## Finding the share of In replaced by Al that gives GaIn3Te3Se (Immm) a chosen lattice parameter a

Which share of In replaced by Al gives GaIn3Te3Se (Immm) a lattice parameter a of 6.0447 Å, within 0.0100 Å? Calculations with WC, carried out in SIESTA 5.4.2, settle this. Runs can be carried out at 0, 33.3, 66.7 and 100 %, and at no other setting.

The initial run is made at 66.7 % and gives 5.8353 Å. The result lies below the target. A single run gives no direction, so the next run is at 100 %. This yields 5.7575 Å. Since the last step went the wrong way, 33.3 % is tried instead. It gives 5.9892 Å. The last step went the right way but not far enough. The next run is at 0 %, further on. It gives 6.0403 Å. The target of 6.0447 Å is thus met within the tolerance. The search ends after four runs.